This search covers 12 crystals that contain molybdenum. The goal is a volume per atom of 18.42 Å³, within 0.50 Å³. Each candidate is calculated in turn with PBE in VASP.

The table below gives the known mean atomic mass of every candidate.

| candidate | structure | mean atomic mass (u) |
|---|---|---|
| Mo2F3 | P1 | 49.78 |
| Cu2Mo | P2_1/m | 74.35 |
| BaMo2 | F-43m | 109.74 |
| MoSb | rock salt | 108.86 |
| MoSi5 | P4/mmm | 39.40 |
| MoBi3 | Fm-3m | 180.72 |
| MoSi7 | P-43m | 36.57 |
| MoBi2 | P6/mmm | 171.30 |
| MoAs2 | fluorite | 81.93 |
| ScMo3 | Cu3Au type | 83.20 |
| Mo2Cl | P4/nmm | 75.78 |
| MoH2 | P6/mmm | 32.66 |

Candidates are chosen with one trend in mind. In earlier results for crystals that contain molybdenum, those with a higher mean atomic mass mostly show a larger volume per atom. Candidate one is MoAs2. Its calculated volume per atom is 19.26 Å³. This is too high. So a crystal with a lower mean atomic mass is next: Cu2Mo, with 74.35 u. It gives 13.71 Å³. The last result is too low. A higher mean atomic mass should help, so Mo2Cl (75.78 u) is calculated. It gives 18.97 Å³. The search ends here without a match. Based on the results so far and the rule that guided the search, the wanted crystal should have a mean atomic mass between 74.35 u and 75.78 u. None of the untried candidates falls in that range. The closest result was that of Mo2Cl, at 18.97 Å³.